Which of the crystals of space group P-6m2 has the wanted volume per atom?

Which of 11 crystals of space group P-6m2 has a volume per atom of 21.5 Å³, within 0.6 Å³? We calculate the volume per atom for one candidate at a time with PBE+D3 in CP2K. The table below lists the known mean atomic mass of each candidate.

```
candidate  mean atomic mass (u)
AlGaIn2S6                  51.9
CdHgSbF                   113.4
CdHgPF                     90.7
Ca2SeS                     47.8
Cd3AsP                     88.6
GaTe                       98.7
InBPN                      42.7
AlBAsN                     31.7
GaInS2                     62.2
SrCaO2                     39.9
GaHgTeSe                  119.2
```

Among crystals of space group P-6m2, a higher mean atomic mass has mostly gone together with a larger volume per atom in earlier results. This helps us decide which candidate to try. Starting with CdHgSbF, we get 27.4 Å³. To bring the result down, we choose Cd3AsP, whose mean atomic mass is lower at 88.6 u. The calculation gives 25.9 Å³. Too high, so we move to a lower mean atomic mass and try AlGaIn2S6 (51.9 u). Its result is 21.2 Å³. The value agrees with the target within the tolerance, and the search is complete after three runs.